### Dependence of the mean nearest-neighbour distance of NaI (rock salt) on pressure

Calculations with PBE+D3(BJ), performed in CP2K 2026.2, were used to establish at which pressure the mean nearest-neighbour distance of NaI (rock salt) came to 3.12 Å within a tolerance of 0.01 Å. The calculations were restricted to 0, 0.5, 1 and 1.5 GPa, and no other settings were available.

The initial setting was 0 GPa, for which 3.20 Å was obtained. The current value was too high, and because pressure usually brings the atoms closer together, the search turned to the side this implied. At 1 GPa the result was 3.15 Å. A straight line through the last two results reached the target at about 1.60 GPa. The nearest available setting was 1.5 GPa, which gave 3.13 Å. This met the target of 3.12 Å within the tolerance, and no further runs were made.